The question was which of 10 single layers has an ionisation energy of 8.68 eV, within 0.10 eV. We calculated the ionisation energy for one candidate at a time with HSE06@PBE in GPAW 26.7.0. We did not relax the structures again. They had been relaxed earlier with PBEsol. Values of band gap for all candidates were available from earlier calculations:

| candidate | band gap (eV) |
|---|---|
| SrBiSe2F | 1.0 |
| ZnSnCl6 | 4.5 |
| HgPbBr4 | 2.9 |
| PbSeO3 | 2.1 |
| Bi4Sb2Te7S2 | 1.1 |
| As2O3 | 5.5 |
| ZnSiCl6 | 5.4 |
| LiNbCl6 | 3.9 |
| ZnGeCl6 | 4.1 |
| ZrHfO4 | 6.5 |

Among single layers, a larger band gap had mostly gone with a higher ionisation energy in earlier results, and we chose candidates accordingly.

1. A first calculation for ZnSnCl6 gave 8.95 eV.
2. Since the result was too high, we chose ZnGeCl6, with a smaller band gap (4.1 eV). Its result was 8.71 eV.

This crystal met 8.68 eV, which ended the search after two runs.